A target maximum zone-centre phonon frequency without LO shift among crystals of space group P-4m2

The task is to find, among 12 crystals of space group P-4m2, a crystal with a maximum zone-centre phonon frequency without LO shift of 564 cm⁻¹, to within 20 cm⁻¹. Each candidate is calculated separately with PET-OMat-S in UPET 0.3.1.

The table below gives the mean atomic mass of each candidate, which is known in advance.

| candidate | mean atomic mass (u) |
|---|---|
| Ni2PBr | 57 |
| ScAlGa2N4 | 33 |
| Ca2ZrMnBi4 | 133 |
| Li12WMoN8 | 22 |
| Ni2SbBr | 80 |
| ZrVO4 | 34 |
| MgSnN2 | 43 |
| RbGaCuN2 | 49 |
| AlGa7As8 | 70 |
| B2SbAs | 55 |
| AlGa7P8 | 48 |
| AlGa7Sb8 | 93 |

Among crystals of space group P-4m2, a higher mean atomic mass has mostly gone with a lower maximum zone-centre phonon frequency without LO shift in earlier results. This helps us decide which candidate to try.

The search opens with Li12WMoN8, whose maximum zone-centre phonon frequency without LO shift turns out to be 891 cm⁻¹. That is too high, so next we pick a crystal with a higher mean atomic mass: AlGa7As8, at 70 u. It gives 368 cm⁻¹. Too low. To bring the value up, we move to a lower mean atomic mass. The next candidate is MgSnN2 with 43 u, and it gives 573 cm⁻¹. That is close enough to 564 cm⁻¹, and the search ends with this crystal.